For HfMnO3 (R3c), the aim is a minimum direct gap of 2.210 eV, within 0.001 eV, by adjusting the biaxial strain in the (0001) plane. Each run is calculated with PBE in VASP. Calculations are available only at -0.75, 0, +0.75 and +1.5 %.

The initial run at +0.75 % yields 2.169 eV. The value is too low, but one run cannot show the direction. A second run at +1.5 % gives 2.124 eV. Drawn through the last two runs, a straight line meets the target at about +0.07 %. The next run is at 0 %, the nearest setting, and gives 2.210 eV. The target of 2.210 eV is met at 0 %, where the value is 2.210 eV.